The question here is at which strain along [100] under uniaxial stress the volume per atom of Ti2TaVSi4 (Pmmm) reaches 14.030 Å³, within 0.008 Å³. We answer it with PBEsol calculations in Quantum ESPRESSO. Calculations are possible at -1.2, 0, +1.2 and +2.4 %, and at no other settings.

Running at +2.4 % first, we obtain 14.182 Å³. Running +1.2 % next gives 14.123 Å³. This setting was chosen because the value was too high and stretching a crystal usually gives it more volume.

The last two results, joined by a straight line, point to about −0.7 %. Running at the nearest available setting, −1.2 %, gives 14.032 Å³. The result falls within the tolerance, which completes the search.